Using GPAW with PBE+D3(BJ), we vary the biaxial strain in the (0001) plane for TaMoS4 (P-6m2) until its volume per atom comes to 18.4 Å³, within 0.1 Å³. Runs are possible only at -2, -1, 0, +1 and +2 %, so the answer is limited to these settings.

Starting from 0 %, the calculation returns 18.0 Å³. Setting +2 % is tried next and gives 18.7 Å³. The choice follows from the last result being too low, since stretching a crystal usually gives it more volume. From the last two runs, a linear estimate gives +1.1 %. At +1 %, the closest available setting, the result is 18.4 Å³. That meets the target of 18.4 Å³ within the tolerance. The search ends after three runs.

Below, the runs described above are listed in the sequence in which they were made.

```
strain (%)	volume per atom (Å³)
0	18.0
2	18.7
1	18.4
```